We sought the strain along [110] under uniaxial stress at which the uniaxial stress of KVCuN2 (P-4m2) reached 2.27 GPa to within 0.40 GPa, using PBEsol calculations in VASP. The available runs covered -2, -1, +1 and +2 % and no other settings.

The search began at +2 %, with a result of 4.19 GPa. +1 % came next and gave 2.11 GPa. It was chosen because the value had been too high and more stretching needs more tensile stress. The value was within the tolerance, which ended the search. An interpolation between the runs placed exactly 2.27 GPa at about +1.08 %.